One candidate at a time, the band gap of 13 films that contain indium is calculated with PBE in GPAW until one comes to 0.424 eV within 0.050 eV.

Earlier calculations give the following mean nearest-neighbour distance for each candidate.

| candidate | crystal structure | film | mean nearest-neighbour distance (Å) |
|---|---|---|---|
| In2SbAs(100) | Pmn2_1 | 6.8 Å | 2.717 |
| TaInS2(11-20) | P-6m2 | 8.3 Å | 2.550 |
| GaInS3(010) | Cm | 5.7 Å | 2.346 |
| InBi(100) | P4/nmm | 9.9 Å | 3.165 |
| In8CuAu(010) | C222 | 6.0 Å | 2.810 |
| Ga4InAs5(100) | Imm2 | 6.2 Å | 2.506 |
| AlInSbP(11-20) | R3m | 8.6 Å | 2.488 |
| InNi2(001) | – | 7 Å, Ni at the surface | 2.440 |
| InCu2Au2Sn(001) | – | 13 Å, In at the surface | 2.751 |
| In2CdSe4(101) | I-42m | 10.6 Å | 2.568 |
| InN(110) | zinc blende | 3.6 Å | 2.066 |
| SrGa2In2(010) | Imm2 | 9.8 Å | 2.902 |
| InAlN2(11-20) | P3m1 | 5.0 Å | 1.918 |

Among films that contain indium, a larger mean nearest-neighbour distance has mostly gone with a smaller band gap in earlier results. The choice follows this. First comes InBi(100). Its band gap is 0.000 eV. The result falls short, so a smaller mean nearest-neighbour distance is tried: SrGa2In2(010), at 2.902 Å, gives 0.000 eV. The last result is too low, so a crystal with a smaller mean nearest-neighbour distance comes next: In2CdSe4(101), at 2.568 Å. It gives 1.018 eV. A straight line through the last two results puts the target at a mean nearest-neighbour distance of about 2.763 Å. Of those left, InCu2Au2Sn(001) comes nearest (2.751 Å) and gives 0.000 eV. By a linear estimate, the target corresponds to a mean nearest-neighbour distance of about 2.675 Å. Of the remaining candidates, In2SbAs(100) is closest at 2.717 Å. Its result is 0.447 eV. Target met: In2SbAs(100) gives 0.447 eV, after five runs in all.